### Tuning the mean nearest-neighbour distance of Ni3PdGe4 (Pm) through the pressure

The aim of this part of the work was to locate the pressure for which the mean nearest-neighbour distance of Ni3PdGe4 (Pm) equals 2.393 Å within a tolerance of 0.001 Å. The calculations were carried out with PBE in VASP 6.6.1. Since runs are possible only at 0, 1.5, 3, 4.5 and 6 GPa, the answer is restricted to these values.

The first calculation, at 0 GPa, gives 2.395 Å. It is known that pressure usually brings the atoms closer together. As the current result was too high, this pointed to 1.5 GPa as the next setting, and the run there gave 2.389 Å. Between the neighbouring settings 0 GPa and 1.5 GPa the result passes the target of 2.393 Å, yet neither setting gives a value within the tolerance, so the search concluded without a match. The nearer result belongs to 0 GPa (2.395 Å), and interpolating linearly suggests the target would be met at about 0.5 GPa.